The task is to find the pressure at which the lattice parameter c of NiRu3 (Immm) reaches 8.794 Å, to within 0.002 Å. Calculations with vdW-DF-cx in SIESTA 5.4.2 are used to answer it. The settings that can be calculated are 0, 1.5, 3 and 4.5 GPa. Values in between cannot be run.

The first run, at 0 GPa, gives 8.812 Å. The value so far is too high. Since pressure usually shortens the lattice parameters, the next setting is 3 GPa, on the side this indicates. It gives 8.778 Å.

Drawing a straight line through the two most recent results puts the target near 1.6 GPa. At 1.5 GPa, the closest available setting, the result is 8.794 Å. That lies within tolerance, and no further runs are needed.

The following table summarises every run, in the sequence in which each was made.

```
pressure (GPa),c (Å)
0,8.812
3,8.778
1.5,8.794
```